**Which of the crystals that contain mercury has the wanted band gap**

Target: a band gap of 2.16 eV, within 0.09 eV. Candidates: 11 crystals that contain mercury. Each is calculated in turn with PBE+D3(BJ) in the unnamed code. Each candidate's volume per atom is already known from earlier calculations, as listed below.

| candidate | structure | volume per atom (Å³) |
|---|---|---|
| HgH4C4N2Cl2 | C2/m | 13.4 |
| HgTe | rock salt | 27.5 |
| HgTe | P3_121 | 30.2 |
| HgS | rock salt | 20.6 |
| HgSe | zinc blende | 29.4 |
| HgC4F6 | P-1 | 15.4 |
| Hg3Se2S | P2 | 22.6 |
| HgC2S2N2 | C2/m | 19.9 |
| HgTe | P3_221 | 30.2 |
| HgF2 | CdI2 type | 15.9 |
| HgTe | P4/nmm | 28.7 |

Earlier results for crystals that contain mercury show that those with a larger volume per atom mostly have a smaller band gap. This guides the choice of candidate.

HgC4F6 comes first. Its band gap is 3.58 eV. The last result is too high. A larger volume per atom points to Hg3Se2S (22.6 Å³), which gives 0.00 eV. By a straight line through the two latest results, the target lies near a volume per atom of 18.3 Å³. HgC2S2N2, at 19.9 Å³, is nearest and gives 2.18 eV. This is the crystal that was looked for, so the search ends.